### Reaching a target density in TaP (I4_1md) by adjusting the strain along [100] under uniaxial stress

This section asks what strain along [100] under uniaxial stress brings the density of TaP (I4_1md) to 11.418 g/cm³. A tolerance of 0.004 g/cm³ applies, and the calculations use PET-OMAD-S in UPET. Calculations are available only at -2.4, -1.6, -0.8 and 0 %.

The search begins at −1.6 %, which yields 11.444 g/cm³. So far the value is too high. The relevant fact is that stretching a crystal usually lowers its density. Accordingly, −0.8 % is tried next. Its result is 11.417 g/cm³. This lies within the tolerance of the target, and the search ends. Between the runs, the value would equal 11.418 g/cm³ at roughly −0.830 %.